Selecting from crystals of space group P-3m1 by longitudinal speed of sound

Calculations with SevenNet-0 in SevenNet 0.13.0 are used to find which of 9 crystals of space group P-3m1 has a longitudinal speed of sound of 5.74 km/s to within 0.10 km/s, treating one candidate at a time. The table below gives the known mean atomic mass of every candidate.

| candidate | mean atomic mass (u) |
|---|---|
| HfNbN2 | 74.9 |
| Ti5NbN6 | 34.7 |
| Mg3As2 | 44.6 |
| Ce2YO3 | 69.5 |
| Mg3Bi2 | 98.2 |
| Mg3Sb2 | 63.3 |
| Ba2CaHf3O9 | 66.3 |
| BaSr2Ti3O9 | 40.0 |
| CaCu2Se2 | 65.0 |

Earlier results show a trend for crystals of space group P-3m1: those with a higher mean atomic mass mostly have a lower longitudinal speed of sound. Candidates are chosen with this in mind.

The first calculation concerns Mg3Bi2. Its longitudinal speed of sound comes out at 2.72 km/s. Since the value falls short of the target, the next candidate should have a lower mean atomic mass. The calculation for Ba2CaHf3O9, whose mean atomic mass is 66.3 u, gives 6.11 km/s. A linear estimate through the last two points indicates a mean atomic mass of about 69.8 u for the target. The remaining candidate nearest to this is Ce2YO3, at 69.5 u, which gives 5.68 km/s. After three runs, Ce2YO3 is found to meet the target, with 5.68 km/s.